Which strain along [0001] under uniaxial stress gives GaInCu2O4 (P-3m1) the required band gap

The task is to find the strain along [0001] under uniaxial stress at which the band gap of GaInCu2O4 (P-3m1) reaches 0.38 eV, within 0.01 eV. PBE calculations in CP2K 2026.2 provide the answer. We relax all structures with PBEsol before these calculations. The setup permits calculations at -2, -1, 0, +1 and +2 % and at no other settings.

The search begins at -1 %, which gives 0.44 eV. That is too high, and one run does not show which way to go, so the second run uses -2 %. It gives 0.49 eV. The straight line through the two latest runs hits the target at about +0.2 %. We take 0 %, the nearest setting, and obtain 0.38 eV. This is close enough to 0.38 eV to meet the tolerance, so no further runs follow.